The task: find one of 12 crystals that contain silver whose mean nearest-neighbour distance is 2.039 Å, within 0.030 Å. We calculate candidates one by one with PBE+D3 in CP2K 2026.2. We already know the mean atomic mass for each candidate:

| candidate | mean atomic mass (u) |
|---|---|
| Ag2Se (Pn-3m) | 98.2 |
| CuAgHgI4 (P222) | 125.7 |
| NaAgCl2 (R-3m) | 50.4 |
| InAgSe2 (I-42d) | 95.2 |
| LiAgF2 (R-3m) | 38.2 |
| NaAgBr2 (R-3m) | 72.7 |
| AgGaS2 (Ama2) | 60.4 |
| CuAg2Sb (Pmn2_1) | 100.3 |
| NaAgF2 (R-3m) | 42.2 |
| AgF2 (Pbca) | 48.6 |
| GaAg (WC type) | 88.8 |
| CdAg (CsCl type) | 110.1 |

Earlier results for crystals that contain silver show that those with a higher mean atomic mass mostly have a larger mean nearest-neighbour distance. We use this to guide the choice. The first candidate is Ag2Se. Its mean nearest-neighbour distance comes out as 2.450 Å. This is too high. So we pick a crystal with a lower mean atomic mass: AgGaS2, with 60.4 u. It gives 2.326 Å. Above the target. Next comes LiAgF2, with a lower mean atomic mass of 38.2 u. It gives 2.044 Å. This crystal meets the target. No further calculation is needed.